For GeSn2Pb5 (Pmm2), the question is which biaxial strain in the (001) plane gives a density of 7.56 g/cm³, within 0.01 g/cm³. Calculations with PBEsol, run in GPAW, are used to answer it. The runs were limited to 0, +1, +2 and +3 %, and any answer has to be chosen from among these settings.

A first calculation at 0 % yields 7.61 g/cm³.

The value so far is too high. Since stretching a crystal usually lowers its density, the next setting to try is +1 %, which gives 7.56 g/cm³.

This is within the tolerance, so the search ends here.